This search concerns HfTiCN (P4/mmm). We want the biaxial strain in the (001) plane at which its Fermi velocity is 6.403 ×10⁵ m/s, within 0.007 ×10⁵ m/s. All runs use PBEsol in Quantum ESPRESSO. The crystal structures were relaxed beforehand with another method, PBE. Only the settings -1, 0, +1 and +2 % can be used for the runs.

At 0 %, the first run gives 6.451 ×10⁵ m/s. This is too high. One run does not show which way to go. So we make a second run at +1 %. It gives 6.399 ×10⁵ m/s. This is close enough to 6.403 ×10⁵ m/s. We stop after two runs.